Finding the crystal among films that contain silicon with the wanted ionisation energy

Which of these 13 films that contain silicon has an ionisation energy of 7.3 eV, within 0.2 eV? We calculate the ionisation energy one candidate at a time with r2SCAN in VASP.

From previous calculations we know the band gap for every candidate. Here they are:

```
candidate       crystal structure                               film  band gap (eV)
Si2Ge2Br(0001)                  –  13 Å, H-capped, Br at the surface          0.668
SiO2(110)                  rutile                             11.9 Å          4.800
Cs2SiF6(110)                Fm-3m                             12.5 Å          7.479
ThSiO4(100)              I4_1/amd                             10.7 Å          4.921
Si4SnC(100)                  Imm2                              3.6 Å          1.174
SrGaSiH(11-20)               P3m1                              4.2 Å          0.810
GaSiO3(10-11)               P-31m                             10.1 Å          3.767
Si2N2O(110)                Cmc2_1                              9.4 Å          4.215
Si3Ge(100)                 Pmn2_1                    7.8 Å, H-capped          1.986
SiSn(0001)                  P-6m2                   20.9 Å, H-capped          0.464
MgSiO3(001)                  C2/c                              7.4 Å          3.817
SiGe3(11-20)                  R3m                    6.0 Å, H-capped          1.734
SiGeO4(010)                    Pc                              7.1 Å          3.604
```

For films that contain silicon, past results suggest that a higher ionisation energy usually comes with a larger band gap. We pick candidates with that in mind.

Our first calculation, for SrGaSiH(11-20), gives 3.9 eV. Since we fell short, the next candidate is ThSiO4(100), whose band gap is larger at 4.921 eV. It comes out at 7.1 eV. That matches the target of 7.3 eV, so this crystal is our answer and the search is done.